I want the biaxial strain in the (010) plane at which Ta7NbC2N2 (Pm) has a mean nearest-neighbour distance of 2.166 Å, to within 0.003 Å. To find it, I run MACE-MPA-0 calculations in MACE 0.3.16. Runs are only possible at -3.6, -2.4, -1.2 and 0 %.

The first run, at −2.4 %, gives 2.127 Å. So far the value is too low. From physics, stretching a crystal usually moves its atoms apart. I therefore continue with −1.2 %, and the result is 2.151 Å. The straight line through the last two runs crosses the target at about −0.4 %. I therefore calculate at 0 %, the nearest setting, which yields 2.168 Å. The result lies within the tolerance, and I end the search.